We look for a minimum direct gap of 1.775 eV, within 0.050 eV, among 12 crystals that contain lead. The minimum direct gap is calculated with PBEsol in VASP, one candidate at a time. We do not need to calculate the mean atomic mass. It is known for all candidates:

\begin{tabular}{lr}
\hline
candidate & mean atomic mass (u) \\
\hline
SrTi3Pb2O9 (Amm2) & 52.6 \\
Cd4Pb2Se3S3 (P3m1) & 99.8 \\
BaZrHfPbO6 (I-4) & 71.0 \\
NaPbI3 (cubic perovskite) & 122.2 \\
Ag2GePbSe4 (I-4) & 101.4 \\
TaPb2BiO6 (I4/m) & 90.0 \\
Pb3Te2Se (P-3m1) & 159.3 \\
Ba3PbS4 (Pm-3m) & 93.4 \\
LaTiAlPbO6 (P4\_2/mmc) & 51.7 \\
NaRePb2O6 (Fm-3m) & 72.0 \\
Zn2Pb2TeSe3 (Pm) & 113.7 \\
RbPbI2Br (Pmmm) & 125.3 \\
\hline
\end{tabular}

To choose, we use what earlier results show for crystals that contain lead. Those with a higher mean atomic mass mostly have a smaller minimum direct gap.

1. Our first calculation is for BaZrHfPbO6. It gives 3.424 eV.
2. Too high. The next candidate should have a higher mean atomic mass. We choose NaPbI3, whose mean atomic mass is 122.2 u, and get 1.125 eV.
3. A linear estimate through the last two points gives a mean atomic mass of about 107.7 u. Among the remaining crystals, Zn2Pb2TeSe3 is nearest (113.7 u). We get 0.945 eV.
4. The rule of thumb fails for Zn2Pb2TeSe3. Its result is further from the target. Other things matter besides the mean atomic mass. We go on. We are below the target. So we look for a lower mean atomic mass. TaPb2BiO6, at 90.0 u, gives 1.790 eV.

It meets the target within the tolerance. We have found our crystal.